## Which of the crystals that contain molybdenum has the wanted shear modulus

Using PBEsol in the unnamed code, I went through 13 crystals that contain molybdenum one at a time to find one with a shear modulus of 72 GPa, allowing 7 GPa. Values of formation energy for all candidates were available from earlier calculations, as follows:

```
candidate  structure  formation energy (eV/atom)
TiMoCN          P4mm                      -0.807
TiMo3           P2/m                      -0.118
W2MoC3         P-6m2                      -0.241
MoSiAs        P4/nmm                      -0.337
CoNiCuMo       I-4m2                       0.083
ZrVMo2          P2/m                       0.066
TaWMo2         F-43m                      -0.096
ZrNbMo2N4       P2/m                      -0.958
TaMo3N4        P-6m2                      -0.768
RhMo3          Pm-3n                      -0.012
Mo2AsP         P-6m2                      -0.529
Ta3MoSi2        Fmm2                      -0.534
Ti2Al5Mo      P4/mmm                      -0.331
```

Among crystals that contain molybdenum, earlier results showed formation energy and shear modulus mostly moving in opposite directions: a higher formation energy usually meant a lower shear modulus. This guided the choice.

The search began with TiMoCN, for which I got 166 GPa. Since the value was too high, I went for Ti2Al5Mo, with a higher formation energy of -0.331 eV/atom. It came out at 67 GPa. That was within the tolerance of the target, so this crystal was the one I was looking for.